The search covers 9 crystals that contain sulfur and seeks a minimum direct gap of 1.1 eV, within 0.1 eV. The minimum direct gap of each candidate is calculated separately with LDA in GPAW. The structures were taken from an earlier relaxation with PBEsol. For all candidates, the mean atomic mass is already available, as listed below.

<table>
<tr><th>candidate</th><th>structure</th><th>mean atomic mass (u)</th></tr>
<tr><td>MgZn2SeS2</td><td>Imm2</td><td>49.7</td></tr>
<tr><td>MgHgSnSe2S2</td><td>C2</td><td>80.8</td></tr>
<tr><td>ZnHgS2</td><td>P6_3mc</td><td>82.5</td></tr>
<tr><td>Tl3AsSe2S</td><td>Cm</td><td>125.4</td></tr>
<tr><td>Ag6AsPS6</td><td>R3</td><td>67.5</td></tr>
<tr><td>GeS</td><td>R3m</td><td>52.3</td></tr>
<tr><td>MgCdSeS</td><td>R3m</td><td>61.9</td></tr>
<tr><td>Al2HgS4</td><td>spinel</td><td>54.7</td></tr>
<tr><td>ZnBeS2</td><td>P-4m2</td><td>34.6</td></tr>
</table>

For crystals that contain sulfur, earlier results indicate that the mean atomic mass and the minimum direct gap mostly move in opposite directions: a higher mean atomic mass tends to accompany a smaller value of minimum direct gap. The choice of candidates follows this.

1. The calculation for Ag6AsPS6, taken first, yields 1.5 eV.
2. To bring the value down, the next candidate is MgHgSnSe2S2, with a higher mean atomic mass of 80.8 u. Its result is 1.1 eV.

This crystal fulfils the condition, which concludes the search.